This search determines the share of Mg replaced by Hf that brings the shear modulus of MgB2 (P6/mmm) to 205.5 GPa, within 4.0 GPa. Calculations use PET-OMAD-S and are performed in UPET 0.3.1. Runs are available only at the following settings: 0, 33.3, 66.7 and 100 %.

The first run is made at 33.3 % and gives 156.0 GPa.

The value is too low, and the direction of change is not yet known. A second run at 100 % gives 207.8 GPa.

This meets the target within the tolerance, which concludes the search.

An interpolated estimate for reaching exactly 205.5 GPa is 97.0 %.